# Screening crystals of space group P2_1/c for a target band gap

The question is which of 8 crystals of space group P2_1/c has a band gap of 1.16 eV, within 0.10 eV. The band gap is calculated one candidate at a time with PBE+D3(BJ) in VASP.

Earlier calculations provide one mean nearest-neighbour distance per candidate. The table lists these values.

```
candidate  mean nearest-neighbour distance (Å)
LiAuI4                                   2.714
SbTeI                                    2.925
InH3O3                                   1.161
CuTe2Br                                  2.504
AgSb2                                    2.727
SiS2                                     2.136
ZrS2                                     2.538
Sn5O6                                    2.093
```

For crystals of space group P2_1/c, earlier results link the mean nearest-neighbour distance and the band gap. Where the mean nearest-neighbour distance is larger, the band gap is mostly smaller. This guides the selection.

We start with ZrS2. The calculation gives 0.61 eV.

Too low, so we move to a smaller mean nearest-neighbour distance. The candidate is SiS2, at 2.136 Å. The calculation yields 2.92 eV.

A straight line through the last two results puts the target at a mean nearest-neighbour distance of about 2.442 Å. Of the crystals left, CuTe2Br comes nearest with 2.504 Å, and it gives 0.62 eV.

The search does not find the wanted crystal. Its mean nearest-neighbour distance is expected between 2.136 Å and 2.504 Å, according to the results and the guiding rule. No untried candidate has a mean nearest-neighbour distance in that interval. The best result so far belongs to CuTe2Br, with 0.62 eV. This conclusion rests on three runs in total.